## Finding a match in ionisation energy among films that contain lithium

The goal is to find, among 8 films that contain lithium, a crystal whose ionisation energy is 7.2 eV to within 0.1 eV. The ionisation energy was computed with LDA in Quantum ESPRESSO, candidate by candidate. Earlier calculations give the following mean nearest-neighbour distance for the candidates:

```
candidate,crystal structure,film,mean nearest-neighbour distance (Å)
LiF(001),rock salt,5.9 Å,1.9331
LiNbO3(0001),R-3,9.2 Å,1.9040
Li2HfO3(100),C2/m,4.7 Å,2.0656
LiZnSb(11-20),P6_3mc,4.3 Å,2.5757
LiTaO3(11-20),R3c,10.2 Å,1.8838
LiAsO3(11-20),R-3,9.6 Å,1.8151
LiGaO2(11-20),R-3m,7.2 Å,1.9026
Li3Zn2SbO6(010),C2/m,9.0 Å,1.9800
```

The earlier results for films that contain lithium point to a trend: a larger mean nearest-neighbour distance mostly goes along with a lower ionisation energy. That's what guides the choice here. The first candidate is LiNbO3(0001), and its ionisation energy comes out at 7.0 eV. That's below the target. Next is LiTaO3(11-20), whose mean nearest-neighbour distance is smaller at 1.8838 Å, and it gives 7.2 eV. It's within the tolerance, so this is the one. Total: two runs.